Task: find which of 12 crystals of space group P-1 has a lattice parameter b of 5.95 Å, within 0.05 Å. Lattice parameter b is calculated one candidate at a time with SevenNet-0+D3(BJ) in SevenNet 0.13.0. Candidates and their mean atomic mass, known beforehand:

\begin{tabular}{lr}
\hline
candidate & mean atomic mass (u) \\
\hline
SbI3Cl8 & 65.5 \\
LiAgAu2Br8 & 95.7 \\
Bi3AsO7 & 74.0 \\
PH2C8SF3 & 14.5 \\
HfTiCl8 & 51.0 \\
LiAgAu2I8 & 127.0 \\
LiAgAu2Cl8 & 66.0 \\
Mg10ZnCdO12 & 25.5 \\
CuSiH12N2O6 & 10.4 \\
Y2TaNbO8 & 48.3 \\
Bi3SbO7 & 78.2 \\
Al2SiO5 & 20.3 \\
\hline
\end{tabular}

Earlier results for crystals of space group P-1 mostly pair a higher mean atomic mass with a larger lattice parameter b. The next candidate is chosen on that basis. SbI3Cl8 is calculated first and gives 7.04 Å. To bring the value down, CuSiH12N2O6 (mean atomic mass 10.4 u, so lower) is tried: 5.15 Å. Linear estimate: mean atomic mass near 33.7 u. The nearest remaining candidate, Mg10ZnCdO12 at 25.5 u, gives 6.04 Å. Estimating linearly, the target corresponds to a mean atomic mass of about 24.0 u. Al2SiO5, at 20.3 u, is run next and gives 7.15 Å. For Al2SiO5, the result departs from the target despite its mean atomic mass. The search goes on. To bring the value down, PH2C8SF3 (mean atomic mass 14.5 u, so lower) is tried: 5.94 Å. PH2C8SF3 yields 5.94 Å and satisfies the target of 5.95 Å.